**Searching over the biaxial strain in the (010) plane for a target mean nearest-neighbour distance in Ba2ScNbO6 (Pmm2)**

For Ba2ScNbO6 (Pmm2), which biaxial strain in the (010) plane gives a mean nearest-neighbour distance of 2.160 Å, to within 0.001 Å? Calculations with r2SCAN, run in VASP 6.6.1, will tell us. Calculations are possible at -1.2, 0, +1.2 and +2.4 %, but not at any setting in between.

A first run at −1.2 % yields 2.144 Å.

The current value is too low, and stretching a crystal usually moves its atoms apart. This points towards 0 %, where the result is 2.149 Å.

From a straight line through the two most recent points, the target lies near +2.6 %. At +2.4 %, the nearest available setting, the result is 2.160 Å.

This result is close enough to the target, so no further runs are needed.